Screening crystals that contain tantalum for a target effective hole mass

Goal: find a crystal among 9 crystals that contain tantalum with an effective hole mass of 1.890 mₑ ± 0.020 mₑ. Each candidate gets its own revPBE run in SIESTA. The crystal structures were relaxed with PBEsol beforehand. For each candidate, the band gap from earlier calculations is as follows.

\begin{tabular}{lr}
\hline
candidate & band gap (eV) \\
\hline
Ta2O5 (Pmmn) & 2.12 \\
SrLi2TaNbO7 (P4/mmm) & 1.57 \\
SrLi2TaNbO7 (I4mm) & 1.58 \\
Li2TaNbO6 (R-3) & 2.81 \\
SrLi2Ta2O7 (I4/mmm) & 2.18 \\
YTaO4 (P2\_1) & 3.15 \\
Li2TaNbO6 (R3) & 3.46 \\
MgTa2O6 (P4\_2/mnm) & 2.89 \\
Ba2TaAlO6 (P4/mmm) & 0.90 \\
\hline
\end{tabular}

The choice leans on earlier results for crystals that contain tantalum, where a larger band gap has mostly meant a larger effective hole mass.

1. First candidate: SrLi2Ta2O7. Its effective hole mass comes out at 1.545 mₑ.
2. That's too low, so next is a crystal with a larger band gap: Li2TaNbO6 (R3), at 3.46 eV. It gives 1.978 mₑ.
3. A linear estimate from the two most recent results suggests a band gap of approximately 3.20 eV. The nearest remaining candidate is YTaO4, with 3.15 eV, which yields 1.880 mₑ.

This crystal fits the target of 1.890 mₑ. The search ends here.